For Sr2CuO3 (Immm), we search for the share of O replaced by S that brings the density to 4.61 g/cm³ within 0.06 g/cm³. Each run is a PBEsol calculation in VASP. Only the settings 0, 33.3, 66.7 and 100 % can be computed, and the search is restricted to these values.

The search begins at 100 %, with a result of 4.06 g/cm³.

Because the first run already sat at the end of the range and came out too low, every remaining setting lies on one side of it. We therefore continued with 66.7 % and obtained 4.47 g/cm³.

The last step went the right way but not far enough, so we go on to 33.3 %. It gives 4.77 g/cm³.

This search finds no suitable setting. The results for 33.3 % and 66.7 % lie on opposite sides of 4.61 g/cm³, and neither is within the tolerance. The nearer is 66.7 %, at 4.47 g/cm³. If the result changes linearly between them, the target corresponds to about 51 %.